For Y2HfO5 (Cmcm), find the biaxial strain in the (001) plane that gives a mean nearest-neighbour distance of 2.096 Å, within 0.002 Å. Method r2SCAN, program VASP. Settings other than -1.2, 0, +1.2 and +2.4 % cannot be run.

First run at 0 %: 2.107 Å. Because stretching a crystal usually moves its atoms apart and the current value is too high, -1.2 % is tried next. It gives 2.097 Å. That meets the target of 2.096 Å within tolerance after two runs. Search complete.